Target: a net spin moment per atom of 0.308 μB ± 0.003 μB for AuPdPt2 (Pmm2). Parameter varied: share of Pt replaced by Ni. Method: PBE, GPAW. Only the settings 25, 50, 75 and 100 % are available for the calculations.

At 75 % the first result is 0.316 μB. The result lies above the target. A single run cannot indicate the direction of change, so a second is made at 25 %, returning 0.207 μB.

The target is bracketed by the runs at 25 % and 75 %. A run at 50 %, inside that range, gives 0.302 μB. The search ends without a match. Settings 50 % and 75 % are adjacent, and their results bracket the target of 0.308 μB, yet both fall outside the tolerance. The closest is 50 %, giving 0.302 μB. Linear interpolation between them places the target at about 61 %.